Sought is the thickness of a film with (0001) faces at which Ti (hcp) has a density of states near the Fermi level of 1.75 states/eV per atom, within 0.03 states/eV per atom. Calculations with PBE in GPAW are used. Results can be obtained at 4.6, 9.3, 13.9 and 18.6 Å and at no intermediate or additional settings.

A first run is made at 4.6 Å, giving 2.09 states/eV per atom.

The opening run at the outermost setting gave too high a value. The search was accordingly continued on the only side left, with 9.3 Å, for which 1.75 states/eV per atom was obtained. This result lies within the tolerance of the target value, so no further runs were made.